# Which of the crystals that contain indium has the required mean nearest-neighbour distance?

Among 17 crystals that contain indium, which one has a mean nearest-neighbour distance equal to 2.046 Å, to within 0.040 Å? We answer this by calculating the mean nearest-neighbour distance of candidates in turn, using PET-OMat-S in UPET 0.3.1.

The mean atomic mass of each candidate is already known and is given in the table below.

| candidate | structure | mean atomic mass (u) |
|---|---|---|
| AlInB2N4 | P-4m2 | 27 |
| Ga4InN5 | R-3m | 46 |
| LiInCd2Se4 | I-42m | 83 |
| InAuSb2 | P3m1 | 139 |
| La12Mg2InPb | P1 | 127 |
| In2Ni3Cu3Sb2 | Pmm2 | 84 |
| Li3GaIn | R3m | 41 |
| InCuAgPt | Pmmm | 120 |
| Sc3In4BN8 | P3m1 | 45 |
| In3SbP2 | Pm | 88 |
| In3Pd3Sn2 | R3m | 113 |
| MnInPt | P6_3/mmc | 122 |
| ZnIn3Pt2 | R3m | 133 |
| GaIn2BiSb2 | Imm2 | 125 |
| InCuW2O8 | C2/c | 56 |
| Y2Sc5InN8 | C222 | 39 |
| In8AsN7 | Fmm2 | 68 |

We are guided by earlier results for crystals that contain indium: within this group, a higher mean atomic mass mostly goes with a larger mean nearest-neighbour distance.

1. For the first candidate, InCuAgPt, we obtain a mean nearest-neighbour distance of 2.807 Å.
2. Since the value is too high, we choose Sc3In4BN8, with a lower mean atomic mass of 45 u, and obtain 2.032 Å.

That matches the target of 2.046 Å, so this crystal is the one sought.